At what strain along [0001] under uniaxial stress is the volume per atom of HfN (NiAs type) equal to 12.123 Å³, within 0.010 Å³? We settle this with revPBE calculations in GPAW. Only the settings 0, +1.2, +2.4 and +3.6 % can actually be computed here.

Starting at 0 %, we obtain 11.942 Å³.

So far the result is too low. We know that stretching a crystal usually gives it more volume. That points us to +2.4 %, and this run gives 12.123 Å³.

That meets the target, so we stop after two runs.